At which biaxial strain in the (001) plane does the band gap of Ge2SiN4 (P2_1/m) come to 4.41 eV, within 0.01 eV? Calculations with GLLB-SC in GPAW are used to answer this. Structural relaxation preceded these calculations and was carried out with r2SCAN. Runs can be performed at 0, +0.5, +1 and +1.5 %, and at no other setting.

The first run, at 0 %, gives 4.70 eV. The first run used the extreme setting at one end of the available range, and its value was already too high. Only settings on one side of it could therefore bring the value down, and the next run used +1 %, which gave 4.52 eV. Linear estimation from the last two runs places the target near +1.61 %. The closest available setting, +1.5 %, gives 4.42 eV. This lies within the tolerance of the target value, and the search ends here.